The thickness of a film with (110) faces at which the mean nearest-neighbour distance of Si (I4_1/amd) comes to 2.4528 Å, within 0.0010 Å, is sought. Calculations were performed with PET-OMat-S in UPET 0.3.1. No settings other than 6.8, 8.5, 10.2 and 11.9 Å were considered in the calculations.

First, a run at 11.9 Å is performed, giving 2.4568 Å. The extreme setting used first gave too high a value. Consequently, only the settings on one side were left to be tried, and the run with 8.5 Å followed, yielding 2.4522 Å. With 2.4522 Å at 8.5 Å, the target is reached. The search required two runs.